To find the biaxial strain in the (001) plane that brings the minimum direct gap of SiGeSn2O8 (Cmm2) to 2.967 eV (within 0.010 eV), I ran a series of mBJ calculations with VASP. The crystal structures were relaxed beforehand with PBE, not with the method used for these values. For this one, runs can be done at -1, 0, +1 and +2 % and nowhere in between.

I started at 0 %, which gives 2.882 eV. This falls short of the target. To find out which way to move, the next run is at -1 %, and it comes out at 2.966 eV. That meets the target within the tolerance, and the search ends here.